Which of 11 crystals of space group P-3m1 has a volume per atom of 8.448 Å³, within 0.600 Å³? The volume per atom is calculated with PBE+D3(BJ) in VASP, one candidate at a time.

The mean atomic mass of each candidate is already known and is listed below.

| candidate | mean atomic mass (u) |
|---|---|
| Pt2Se3S | 109.9 |
| ZrHf3Se8 | 104.9 |
| SnPb3I8 | 146.3 |
| Mg3H4O5 | 13.1 |
| VSnTe4 | 113.3 |
| TaSnS4 | 71.3 |
| PtSeS | 102.0 |
| Ga2TeSe | 86.5 |
| Pt3Sn2Se10 | 107.5 |
| ZrTiSe2S2 | 60.2 |
| MnAg2SiO4 | 45.3 |

For crystals of space group P-3m1, earlier results suggest that mean atomic mass and volume per atom rise together: a higher mean atomic mass usually means a larger volume per atom. This is how the candidates are chosen.

For ZrTiSe2S2, the first candidate, the result is 20.934 Å³.

Above the target. Next is Mg3H4O5, with a mean atomic mass of 13.1 u, which is lower. The calculation gives 8.187 Å³.

The result is within the tolerance. This is the crystal we were searching for.